Task: among 11 films that contain gold, find one with a maximum atomic spin moment of 3.91 μB ± 0.10 μB. Candidates are calculated one by one with PBEsol in Quantum ESPRESSO.

Values of density of states near the Fermi level for the candidates are known from earlier calculations and are given in the following table.

<table>
<tr><th>candidate</th><th>crystal structure</th><th>film</th><th>DOS within 0.2 eV of the Fermi level (states/eV per atom)</th></tr>
<tr><td>NiAu3Pd2(11-20)</td><td>–</td><td>8 Å, Ni at the surface</td><td>0.9</td></tr>
<tr><td>Fe2CoAu(110)</td><td>Pmmm</td><td>4.3 Å</td><td>1.1</td></tr>
<tr><td>Co3Au(111)</td><td>Cu3Au type</td><td>6.3 Å</td><td>0.9</td></tr>
<tr><td>MnAu4(110)</td><td>I4/m</td><td>13.6 Å</td><td>0.4</td></tr>
<tr><td>Ni2AuPt(110)</td><td>–</td><td>8 Å, Au at the surface</td><td>1.4</td></tr>
<tr><td>NiAgAu(0001)</td><td>–</td><td>14 Å, Ni at the surface</td><td>1.3</td></tr>
<tr><td>Mn2AuIr(110)</td><td>P4/mmm</td><td>7.9 Å</td><td>1.1</td></tr>
<tr><td>InCo2Au(100)</td><td>–</td><td>7 Å, Co at the surface</td><td>1.6</td></tr>
<tr><td>BaMnAu2(110)</td><td>P4/mmm</td><td>9.7 Å</td><td>0.7</td></tr>
<tr><td>Mn3AuPd2(010)</td><td>Cmmm</td><td>6.0 Å</td><td>0.6</td></tr>
<tr><td>Ni2Au(111)</td><td>–</td><td>7 Å, Ni at the surface</td><td>2.2</td></tr>
</table>

Previous results show that, for films that contain gold, the densities of states near the Fermi level and maximum atomic spin moments mostly move in opposite directions: a higher density of states near the Fermi level goes with a smaller maximum atomic spin moment. The choice was made accordingly.

1. InCo2Au(100) is calculated first: 1.79 μB.
2. To raise the value, NiAu3Pd2(11-20) is calculated (density of states near the Fermi level 0.9 states/eV per atom, lower): 0.89 μB.
3. Contrary to expectation, NiAu3Pd2(11-20) lies further from the target. So the density of states near the Fermi level alone does not decide the outcome, and the search goes on. Since the result is too low, MnAu4(110) follows, its density of states near the Fermi level being lower at 0.4 states/eV per atom. It gives 3.97 μB.

With this result the search ends, since this crystal is the one being looked for.